# Finding the biaxial strain in the (0001) plane that gives HfSiGe2O8 (P3) a chosen minimum direct gap

For HfSiGe2O8 (P3), the minimum direct gap should reach 3.529 eV, within 0.010 eV. The task is to find the biaxial strain in the (0001) plane at which this happens. Each run is a PBE calculation in Quantum ESPRESSO. Runs are possible only at the following settings: -1.2, 0, +1.2 and +2.4 %.

The search begins at 0 %. Here the result is 3.624 eV. The first result is too high. It is not yet clear which way to go. To find out, a run at −1.2 % follows. It gives 3.703 eV. I drew a straight line through the last two results. It meets the target at about +1.4 %. The nearest setting is +1.2 %, which gives 3.536 eV. The result matches 3.529 eV within the tolerance. So the search stops after three runs.